A band gap of 1.071 eV, within 0.030 eV, is looked for among 9 crystals with the zinc-blende structure. Candidates are calculated singly with PBEsol in Elk. Prior to these calculations, the structures were relaxed with HSE06.

For each candidate, the mean atomic mass is known beforehand. These values are listed here.

\begin{tabular}{lr}
\hline
candidate & mean atomic mass (u) \\
\hline
GaN & 41.9 \\
BeTe & 68.3 \\
ZnTe & 96.5 \\
BN & 12.4 \\
BP & 20.9 \\
GeC & 42.3 \\
BAs & 42.9 \\
SiC & 20.0 \\
CdTe & 120.0 \\
\hline
\end{tabular}

For crystals with the zinc-blende structure, earlier results indicate that the band gap is mostly smaller when the mean atomic mass is higher. This trend was applied when selecting candidates.

For CdTe, the first candidate, a band gap of 0.544 eV is calculated. With the result below the target, ZnTe is calculated next, as its mean atomic mass of 96.5 u is lower. This yields 1.056 eV. With this, the sought crystal is found, and no further candidates were calculated.